The task is to find the biaxial strain in the (0001) plane at which Pt6RhIr (P-6m2) has a mean nearest-neighbour distance of 2.629 Å, within 0.004 Å. The calculations are carried out with r2SCAN in VASP 6.6.1. Calculations can only be run at the following settings: -3.6, -2.4, -1.2 and 0 %.

A first run at 0 % yields 2.719 Å. The current value is too high, and stretching a crystal usually moves its atoms apart. This points towards -1.2 %, where the result is 2.690 Å. A straight line through the last two runs reaches the target at about -3.7 %. The nearest available setting is -3.6 %, which gives 2.629 Å. This is within the tolerance, so the search stops here.